We determine the biaxial strain in the (111) plane at which BaS (rock salt) has a c-axis lattice thermal conductivity at 300 K of 7.1 W/(m K). The tolerance is 0.1 W/(m K). Calculations use PET-OMat-S+D3(BJ) as implemented in UPET. Calculations are available only at -1.5, -0.75, +0.75 and +1.5 %.

We begin with +1.5 %, which gives 6.8 W/(m K).

At the edge of the available range, the first setting gives a value below the target. The search is thus restricted to one side. Setting +0.75 % is tried next and yields 7.1 W/(m K).

It matches 7.1 W/(m K) within the tolerance. The search ends after two runs.